The task: among 13 films that contain strontium, find one with an ionisation energy of 4.052 eV, within 0.200 eV. Each candidate takes an HSE06 calculation in VASP, run one after another. From earlier calculations we already know the band gap for each candidate:

```
candidate,crystal structure,film,band gap (eV)
Sr3SiO(001),Pnma,14.1 Å,0.406
Sr2ZnCu2S2O2(100),I4/mmm,7.9 Å,1.880
Sr2NF(001),Fd-3m,13.2 Å,1.678
SrZn2P2(11-20),P-3m1,4.0 Å,2.190
SrAlGaSe4(100),P4/nbm,15.3 Å,3.019
SrN6(010),Fddd,14.4 Å,4.752
SrO2(100),Cmcm,12.9 Å,3.937
SrAlGaS4(100),P4/nbm,11.0 Å,3.971
SrW2O6(010),C2/m,17.6 Å,2.617
SrGeTeO6(11-20),P312,7.6 Å,3.483
SrS3(100),Aea2,6.7 Å,2.291
SrAgBiSe3(010),P2_1/m,10.4 Å,2.176
Sr2MgSb2(100),Cmc2_1,9.5 Å,1.068
```

We can use a trend from earlier results: in films that contain strontium, a larger band gap usually comes with a higher ionisation energy. First comes SrO2(100): 5.058 eV. Too high. We pick a crystal with a smaller band gap, SrAlGaSe4(100) (3.019 eV), and get 6.719 eV. This is a step in the wrong direction: SrAlGaSe4(100) breaks the rule of thumb. More than band gap matters here, and we keep looking. Since the value is too high, the next candidate has a smaller band gap: Sr2MgSb2(100) with 1.068 eV, giving 3.929 eV. That matches 4.052 eV closely enough, and we have found our crystal.